# The biaxial strain in the (0001) plane at which ZnCu6Ge (P-6m2) reaches a chosen volume per atom

At which biaxial strain in the (0001) plane does the volume per atom of ZnCu6Ge (P-6m2) reach 12.029 Å³, within 0.020 Å³? Calculations with PET-OMAD-S in UPET answer this. The available settings are -1.6, -0.8, 0, +0.8 and +1.6 %, and no other values can be run.

Starting at +0.8 %, we obtain 12.093 Å³. The value so far is too high. Since stretching a crystal usually gives it more volume, the next setting to try is -0.8 %, which gives 11.862 Å³. The linear estimate from the last two runs is about +0.36 %. The closest setting we can use is 0 %, and there the result is 11.978 Å³. The search ends without a match. The results for 0 % and +0.8 %, which sit next to each other among the available settings, lie on either side of 12.029 Å³, and neither is within the tolerance. The best of them is 0 % with 11.978 Å³. A straight line between them meets the target near +0.35 %.